Which of these 9 crystals that contain zinc has a band gap of 2.09 eV, within 0.06 eV? We find out by calculating one candidate after another with M06-SX in VASP 6.6.1. The crystal structures were relaxed beforehand with HSE06, a different method from the one used here.

Known beforehand, the mean atomic mass of the candidates:

```
candidate,mean atomic mass (u)
ZnSnP2 (I-42d),61.5
Zn4SiSn3P8 (C2),55.8
ZnSnAsP (I2_12_12_1),72.5
Zn4Si3SnP8 (C2),44.5
ZnSiP2 (I-42d),38.9
Zn2GaPN4 (I-4),35.9
ZnO (wurtzite),40.7
ZnS (R3m),48.7
Zn2SiSnP4 (I-4),50.2
```

For crystals that contain zinc, earlier results point one way: a higher mean atomic mass mostly comes with a smaller band gap. The choice of candidate follows this.

Zn2GaPN4 first. Its band gap is 4.27 eV. Too high. So next a crystal with a higher mean atomic mass: ZnSnP2, whose mean atomic mass is 61.5 u. It gives 1.88 eV. The last two results, on a straight line, point to a mean atomic mass of about 59.3 u. Zn4SiSn3P8 is closest with 55.8 u and gives 2.06 eV. That matches the target of 2.09 eV, so this crystal is the one, found after three runs.